## Tuning the mean nearest-neighbour distance of WTeSe (single layer) by strain along the line at right angles to a shortest lattice vector under uniaxial stress

The task is to find the strain along the line at right angles to a shortest lattice vector under uniaxial stress that brings the mean nearest-neighbour distance of WTeSe (single layer) to 2.5771 Å within 0.0006 Å. To this end, calculations were performed with PBEsol in GPAW. Calculations can be carried out only at the following settings: -1, 0, +1 and +2 %.

The initial run was made at +2 % and produced 2.5889 Å. The value obtained so far is too high. Since stretching a crystal usually moves its atoms apart, the next run was made at 0 %, which gives 2.5836 Å.

The last step went in the right direction but not far enough, so the next run was made further on, at −1 %. It gave 2.5767 Å. The search is therefore complete, having required three runs in total. Between the runs, an interpolation places the exact value of 2.5771 Å at about −0.94 %.